Selecting from oxygen-doped crystals that contain nitrogen by substitution energy

The search covers 10 oxygen-doped crystals that contain nitrogen. Sought: a substitution energy of 0.43 eV within 0.09 eV, calculated with PBEsol in Quantum ESPRESSO, one candidate per run. Earlier calculations give the following distance to the site's neighbours for the candidates.

| candidate | crystal structure | defect | mean distance to neighbours (Å) |
|---|---|---|---|
| CrMo3CN3 | P3m1 | O-doped, cell of 32 atoms | 2.2069 |
| YSc4N5 | R-3m | O-doped, cell of 30 atoms | 2.3370 |
| V2N | P-31m | O-doped, cell of 27 atoms | 1.9955 |
| Ti3InN4 | Pm-3m | O-doped, cell of 32 atoms | 2.3377 |
| Si3Ge3N8 | R3 | O-doped, cell of 28 atoms | 1.8791 |
| GaAlN2 | P-4m2 | O-doped, cell of 32 atoms | 1.9918 |
| Hf4CN2 | I-4m2 | O-doped, cell of 35 atoms | 2.3144 |
| Zr5HfCN5 | P3m1 | O-doped, cell of 36 atoms | 2.3492 |
| NbMoCN | P3m1 | O-doped, cell of 36 atoms | 2.2430 |
| TiMoN2 | P-3m1 | O-doped, cell of 36 atoms | 2.1787 |

For oxygen-doped crystals that contain nitrogen, distance to the site's neighbours and substitution energy have mostly moved in opposite directions in earlier results: a larger distance to the site's neighbours, a lower substitution energy. Candidates are picked accordingly.

1. First candidate: O-doped Zr5HfCN5, with a substitution energy of -1.42 eV.
2. Being below the target, this result points to a crystal with a smaller distance to the site's neighbours. O-doped V2N, whose distance to the site's neighbours is 1.9955 Å, gives -0.65 eV.
3. A smaller distance to the site's neighbours should raise the result. Candidate O-doped Si3Ge3N8 (1.8791 Å) gives 0.49 eV.

This crystal is the one sought. Search complete.